Which of 8 crystals that contain sulfur has a minimum direct gap of 2.8 eV, within 0.1 eV? To answer this, the minimum direct gap of one candidate after another is calculated with HSE06 in the unnamed plane-wave code. Structural relaxation was carried out in advance with PBE, and the values were calculated for those structures. The table below gives the known mean atomic mass of every candidate.

| candidate | structure | mean atomic mass (u) |
|---|---|---|
| Pb3Te2S | P-3m1 | 151.48 |
| WSO6 | P4mm | 38.99 |
| ZrSO | P4/nmm | 46.43 |
| Pb6Te2SeS3 | C2/m | 139.46 |
| Pb3Se2S | Immm | 135.27 |
| HgS | P3_221 | 116.33 |
| AlGaIn2S6 | P-6m2 | 51.87 |
| ZnS | zinc blende | 48.72 |

The search is guided by a trend seen in earlier results for crystals that contain sulfur, where a higher mean atomic mass mostly comes with a smaller minimum direct gap. For Pb3Se2S, the first candidate, the result is 0.9 eV. To raise the value toward the target, we move to a lower mean atomic mass with ZrSO, whose mean atomic mass is 46.43 u. Its result is 1.6 eV. The value is below the target. The next candidate therefore has a lower mean atomic mass: WSO6, at 38.99 u, gives 2.8 eV. The result falls within the tolerance, so this crystal is the one sought, found after three runs.